Our aim is a formation energy of -1.7021 eV/atom for CsRb3I2Br2 (I4/mmm), within 0.0010 eV/atom. The setting to vary is the share of Rb replaced by K, and each run is a PBE calculation in VASP 6.6.1. Runs can be done at 0, 33.3, 66.7 and 100 %, but not at any setting in between or beyond.

We start at 66.7 % and get -1.6971 eV/atom.
The value is above the target, but one run alone cannot tell us which way to move. A second run at 33.3 % gives -1.7024 eV/atom.
That falls close enough to -1.7021 eV/atom, and the search is done.